## Which biaxial strain in the (11-20) plane gives the target Fermi velocity for MnTe (NiAs type)

I wanted to find the biaxial strain in the (11-20) plane at which MnTe (NiAs type) had a Fermi velocity of 3.47 ×10⁵ m/s, to within 0.01 ×10⁵ m/s, and ran PBEsol calculations in CP2K 2026.2 to find it. I was limited to runs at 0, +1, +2 and +3 %, so no intermediate settings were tried.

At +1 %, the first result was 3.55 ×10⁵ m/s. Too high, and one point was not enough to know the direction. A second run at 0 % gave 3.58 ×10⁵ m/s. Drawing a straight line through the last two results put the target at roughly +3.7 %, so I ran the closest available setting, +3 %. It gave 3.40 ×10⁵ m/s. The last two runs, joined by a straight line, pointed to about +1.8 %. The closest setting I could use was +2 %, and it gave 3.47 ×10⁵ m/s. That was within the tolerance of the target, so the search stopped there.